Which of 9 crystals of space group R-3m has a density of states near the Fermi level of 0.101 states/eV per atom, within 0.004 states/eV per atom? The density of states near the Fermi level is calculated with r2SCAN+D3(BJ) in VASP, one candidate at a time. The geometries were relaxed with PBEsol prior to these calculations. The candidates and their mean atomic masses, known in advance:

| candidate | mean atomic mass (u) |
|---|---|
| NaSn2As2 | 82.05 |
| In2PN | 68.66 |
| AlInO2 | 43.45 |
| AlHgO2 | 64.89 |
| Ga2PN | 46.11 |
| BaAg2Pb | 140.07 |
| Ba2N | 96.22 |
| AlAg | 67.43 |
| Sr2N | 63.08 |

Earlier results for crystals of space group R-3m show that those with a higher mean atomic mass mostly have a higher density of states near the Fermi level. This trend guides the choice of candidates, and it applies only to crystals of space group R-3m.

First candidate: AlHgO2, giving 0.348 states/eV per atom.

The result exceeds the target. Next is AlInO2, whose mean atomic mass is lower at 43.45 u, and it gives 0.099 states/eV per atom.

This crystal is the one sought, and the search ends after two runs.